### On the biaxial strain in the (110) plane required for a given density of SiGe (zinc blende)

At what biaxial strain in the (110) plane does the density of SiGe (zinc blende) reach 3.93 g/cm³, to within 0.01 g/cm³? This question is addressed here by calculations with r2SCAN in VASP 6.6.1. The set of settings at which calculations were possible is limited to -1, 0, +1 and +2 %.

The starting point is -1 %, for which the calculation returns 3.99 g/cm³.
At this stage the result is too high. It is known that stretching a crystal usually lowers its density, and the search therefore moves to +1 %. This setting gives 3.86 g/cm³.
On a linear estimate from the last two points, the target should be reached at roughly -0.1 %. At 0 %, the nearest setting available, the calculation gives 3.93 g/cm³.
With this result inside the tolerance, the search is complete after three runs.

The following table gathers the runs described in this section, listed in the order in which they were performed.

<table>
<tr><th>strain (%)</th><th>density (g/cm³)</th></tr>
<tr><td>-1</td><td>3.99</td></tr>
<tr><td>1</td><td>3.86</td></tr>
<tr><td>0</td><td>3.93</td></tr>
</table>